The task is to find the pressure at which LiCl (rock salt) has a bulk modulus of 43.90 GPa, within 2.00 GPa. Calculations with PET-OMAD-S in UPET 0.3.1 provide the answer. Only the settings 0, 2.5, 5 and 7.5 GPa are available for runs.

You start at 0 GPa and obtain 34.04 GPa.
Since the first run sits at an end of the available range and falls short of the target, the search continues on the one side that is left. The next run uses 5 GPa and gives 57.29 GPa.
From a linear estimate, the target lies at about 2.1 GPa. You run the nearest setting, 2.5 GPa, which gives 42.80 GPa.
The value is within the tolerance, and the search ends after three runs.